At which biaxial strain in the (0001) plane does the minimum direct gap of AlH3 (R-3c) come to 2.39 eV, within 0.01 eV? This is determined from PBEsol calculations carried out in GPAW with local orbitals. The available runs are restricted to -0.75, 0, +0.75 and +1.5 %, and no intermediate settings can be computed.

Starting at 0 %, the calculation returns 2.37 eV. As the result is too low and its dependence on the setting is not yet known, a second run follows at -0.75 %, which yields 2.39 eV. Since this is within the tolerance, the search terminates here, having required two runs.